## Search over share of P replaced by As for a target transverse speed of sound of GaP (zinc blende)

The aim is a transverse speed of sound of 3.16 km/s for GaP (zinc blende), within 0.03 km/s, and the share of P replaced by As needed for it is determined by calculation (PET-MAD-S 1.6, UPET 0.3.1). For this question, results can be obtained at 0, 25, 50, 75 and 100 % only.

A first run was made at 25 %, giving 3.24 km/s. The result is too high. Since one run does not show which way to go, a second run was made at 0 %, giving 3.47 km/s. Since the last step moved away from the target, a run on the other side, at 50 %, was made and gave 3.07 km/s. The target of 3.16 km/s lies between the results for 25 % and 50 %, which are neighbouring settings, but neither result is within the tolerance. The closest result, 3.24 km/s, is obtained with 25 %. A straight line between the two results reaches the target at about 37 %.